HfSiC2 (R3m): finding the right strain along [0001] under uniaxial stress for a target minimum direct gap

Goal for HfSiC2 (R3m): find the strain along [0001] under uniaxial stress at which its minimum direct gap reaches 1.557 eV, within 0.006 eV. We calculate this with r2SCAN in GPAW 26.7.0. The available settings are limited to -2, -1, 0, +1 and +2 %, and the answer must be sought among these.

At +2 % the first run comes out at 1.524 eV.

Since the first run already used an extreme setting and its value was too low, the search can only move one way. 0 % is next and gives 1.590 eV.

From a straight line through the two latest results, the target should be near +1.0 %. At +1 %, the closest option, the result is 1.558 eV.

That is within the tolerance, so the search stops here after three runs.

For the record, every run described so far is listed below in the order it was done.

```
strain (%)  minimum direct gap (eV)
2                             1.524
0                             1.590
1                             1.558
```